**Searching crystals that contain zirconium for a given minimum direct gap**

The task in this entry is to find, among 9 crystals that contain zirconium, one whose minimum direct gap is 3.5 eV within 0.1 eV. Each candidate is calculated separately with r2SCAN+rVV10 in VASP. The following table collects the mean nearest-neighbour distances of the candidates, taken from earlier calculations.

```
candidate                  mean nearest-neighbour distance (Å)
ZrHfO4 (R-3m)                                            2.179
PbZrO3 (cubic perovskite)                                2.248
ZrSeS (P3m1)                                             2.608
Zr2SeS3 (P3m1)                                           2.606
Zr2HfSnSe8 (C2/m)                                        2.674
ZrSnS4 (P2/m)                                            2.556
Mg4ZrN4 (P-43m)                                          2.095
ZrTiPb2O6 (P4/mmm)                                       2.144
ZrO2 (P4_2/nmc)                                          2.078
```

Among crystals that contain zirconium, a larger mean nearest-neighbour distance has mostly gone with a smaller minimum direct gap in earlier results. I let this guide which candidate to try.

1. Beginning with PbZrO3, I get 2.8 eV.
2. To bring the value up I take Mg4ZrN4, whose mean nearest-neighbour distance of 2.095 Å is smaller. It yields 3.5 eV.

This is the crystal I was looking for.